This search goes through 14 crystals that contain zirconium to find an effective hole mass of 1.18 mₑ within 0.09 mₑ. The calculations use GLLB-SC in GPAW 26.7.0, one candidate at a time. The crystal structures had been relaxed beforehand with a different method, PBE.

The band gap of each candidate is known from earlier calculations. The values are listed below.

\begin{tabular}{lrr}
\hline
candidate & structure & band gap (eV) \\
\hline
ZrO2 & Pbcn & 7.406 \\
ZrHfSe4 & P-4m2 & 1.044 \\
ZrSiC2 & P3m1 & 1.449 \\
ZrSi5N8 & Pm & 4.608 \\
ZrSnC2 & P3m1 & 1.887 \\
Zr2HfO6 & P-3m1 & 6.324 \\
ZrGe3O8 & C222 & 4.318 \\
ZrHfS4 & P-4m2 & 1.925 \\
Zr3N4 & Fd-3m & 2.081 \\
ZrSiC2 & Cm & 0.831 \\
Zr3Ge3N8 & C2 & 3.388 \\
Zr3PtS8 & R-3m & 1.025 \\
ZrHf2SiO8 & Cm & 6.536 \\
ZrSi5C6 & P3m1 & 1.559 \\
\hline
\end{tabular}

Earlier results are available for crystals that contain zirconium. They show that the effective hole mass mostly rises with the band gap, so a larger band gap points to a larger effective hole mass. This guides the selection.

Candidate 1 is ZrSnC2. Its effective hole mass is 0.36 mₑ.

This result is too low, so the next candidate should have a larger band gap. It is Zr3Ge3N8, with a band gap of 3.388 eV, and gives 1.15 mₑ.

The crystal therefore meets the target. No further candidates were examined.